We want to find, among 10 films that contain gallium, one with an ionisation energy of 5.40 eV, give or take 0.03 eV. Candidates are calculated one after another with PBE in Quantum ESPRESSO 7.5. Earlier calculations give the following band gaps for the candidates.

| candidate | crystal structure | film | band gap (eV) |
|---|---|---|---|
| AlGa2As2P(11-20) | P3m1 | 10.0 Å | 0.90 |
| Cs2GaAgF6(110) | Fm-3m | 6.4 Å | 2.76 |
| Al4GaAsP4(010) | Cm | 7.9 Å | 1.33 |
| Ga5SbAs4(11-20) | R3m | 6.2 Å | 0.32 |
| Al2Ga3Sb2As3(100) | I-4m2 | 4.2 Å | 1.01 |
| GaCuSeS(010) | Cc | 11.7 Å | 0.98 |
| AlGaB2N4(11-20) | P3m1 | 5.8 Å | 2.06 |
| AlGa2In2P5(11-20) | R3m | 8.0 Å | 1.41 |
| Ga2SbP(11-20) | P3m1 | 8.3 Å | 1.08 |
| Ga2In3As4P(100) | Imm2 | 4.2 Å | 1.21 |

Previous results for films that contain gallium point to a trend: a larger band gap mostly comes with a higher ionisation energy. The search follows this trend. A first calculation, for AlGa2As2P(11-20), yields an ionisation energy of 5.17 eV. The value falls short of the target, which points to a larger band gap. The next candidate is Ga2In3As4P(100), with 1.21 eV, giving 5.09 eV. Against the rule of thumb, Ga2In3As4P(100) ends up further from the target. The band gap is therefore only part of the picture, and the search continues. Since the value is too low, a crystal with a larger band gap comes next. That is AlGa2In2P5(11-20), at 1.41 eV, and it yields 5.40 eV. This is the crystal in question, found after three runs.